The task: find, among 10 crystals of space group P3m1 that contain tin, a crystal whose density equals 10.3 g/cm³ to within 0.2 g/cm³. vdW-DF-cx calculations in SIESTA 5.4.2 handle one candidate at a time.

The table below lists the known mean atomic mass of each candidate.

```
candidate    mean atomic mass (u)
Si3Sn                       50.74
Cu2AgSn                     88.42
TaPtSnS6                    76.34
In2Ag3Au3Sn                140.32
GeSn4C                      93.25
MgSnO2                      43.75
Ge3Sn                       84.15
Pd4SnTe5Se5                105.15
SiSn                        73.40
Mo3Sn2Pb2C3                 97.57
```

We let earlier results guide the choice: for crystals of space group P3m1 that contain tin, the density is mostly higher where the mean atomic mass is higher. The first candidate is Cu2AgSn, and its density comes out as 8.8 g/cm³. That is too low, so we take a crystal with a higher mean atomic mass: Mo3Sn2Pb2C3, with 97.57 u. It gives 8.4 g/cm³. Mo3Sn2Pb2C3 goes against the rule of thumb and moves away from the target. The mean atomic mass alone does not decide, and we go on. We need a higher mean atomic mass and take Pd4SnTe5Se5, with 105.15 u. It returns 7.5 g/cm³. This result for Pd4SnTe5Se5 departs from the target despite its mean atomic mass, so the rule of thumb has limits. The search goes on. We need a higher mean atomic mass and take In2Ag3Au3Sn, with 140.32 u. It returns 10.4 g/cm³. The result satisfies the target 10.3 g/cm³, so the search ends here. It takes four runs.